At what pressure does the mean nearest-neighbour distance of ZrSnPb2O6 (P4/mmm) reach 2.1495 Å, within 0.0030 Å? We answer this with PET-OMAD-S calculations in UPET. Runs are limited to 0, 4, 8 and 16 GPa, and no intermediate settings are available.

The initial calculation at 0 GPa yields 2.2100 Å. Physically, pressure usually brings the atoms closer together. As the value so far is too high, the next run was made with 8 GPa, which yields 2.1778 Å. The last two results define a straight line that meets the target at about 15.0 GPa. At 16 GPa, the nearest setting available, the value is 2.1509 Å. The target value is thus reached within the tolerance, and the search ends at this point.